# Search among crystals of three elements for a chosen minimum direct gap

Question: which of 10 crystals of three elements has a minimum direct gap of 0.98 eV, within 0.20 eV? Method: PBEsol+D3 in GPAW 26.7.0, one candidate per run. The crystal structures had been relaxed with PBEsol before these calculations.

The table below gives the known mean atomic mass of every candidate.

<table>
<tr><th>candidate</th><th>mean atomic mass (u)</th></tr>
<tr><td>Si5GeN8 (Pm)</td><td>23</td></tr>
<tr><td>AlIn5N6 (Cm)</td><td>57</td></tr>
<tr><td>K4HgP2 (R-3m)</td><td>60</td></tr>
<tr><td>Na6SeS2 (I4/mmm)</td><td>31</td></tr>
<tr><td>Al2GaN3 (Cm)</td><td>28</td></tr>
<tr><td>In4AsP3 (Cm)</td><td>78</td></tr>
<tr><td>Al3BAs4 (Amm2)</td><td>49</td></tr>
<tr><td>NaSi2N3 (Cmc2_1)</td><td>20</td></tr>
<tr><td>In2SeS (Pmn2_1)</td><td>85</td></tr>
<tr><td>Al2GaN3 (P3m1)</td><td>28</td></tr>
</table>

Within crystals of three elements, the minimum direct gap is mostly smaller where the mean atomic mass is higher. Earlier results show this trend. It guides which candidate comes next. In4AsP3 is calculated first. It gives 0.29 eV. Too low. K4HgP2 is chosen next for its lower mean atomic mass of 60 u. The result is 1.07 eV. This crystal is the match. The search took two runs.